Search over thickness of a film with (110) faces for InP (zinc blende). Target electron affinity: 3.693 eV ± 0.030 eV. Method PBEsol+D3(BJ), program PySCF. All structures were relaxed with PBE before these calculations. Only 4.2, 8.4, 12.6 and 16.8 Å are open for calculation.

First run at 12.6 Å gives 4.251 eV. Result too high, direction unknown. At 4.2 Å: 3.677 eV. Close enough to the target of 3.693 eV. Search finished.